Using LAMMPS with MEAM, we calculate the surface energy of one candidate at a time until one of the 11 films that contain platinum comes within 0.040 J/m² of 2.191 J/m².

The table below lists the mean nearest-neighbour distance of each candidate, taken from earlier calculations.

| candidate | crystal structure | film | mean nearest-neighbour distance (Å) |
|---|---|---|---|
| Cu2Pt(001) | Immm | 11.9 Å | 2.5478 |
| CoPt3(111) | Cu3Au type | 4.4 Å | 2.6022 |
| Cu6Pt(100) | C2/m | 4.3 Å | 2.4318 |
| CoPt(11-20) | R-3m | 4.1 Å | 2.5231 |
| Cu4Pt(001) | Immm | 6.6 Å | 2.5009 |
| Cu3Pt(311) | Cu3Au type | 4.4 Å | 2.4872 |
| VPt3(111) | Cu3Au type | 9.0 Å | 2.6747 |
| NiPt(110) | P4/mmm | 15.4 Å | 2.6031 |
| Ni4Pt3(100) | C2/m | 10.7 Å | 2.5357 |
| FePt3(111) | Cu3Au type | 8.9 Å | 2.6961 |
| VPt2(001) | Immm | 12.6 Å | 2.6861 |

The search is guided by a trend seen in earlier results for films that contain platinum, where a larger mean nearest-neighbour distance mostly goes with a higher surface energy.

The search starts at Cu6Pt(100), and the surface energy we obtain is 1.189 J/m².

The result is below the target, so the next candidate should have a larger mean nearest-neighbour distance. We take NiPt(110), whose mean nearest-neighbour distance is 2.6031 Å, and get 2.179 J/m².

That is within the tolerance, so this crystal is the one we wanted.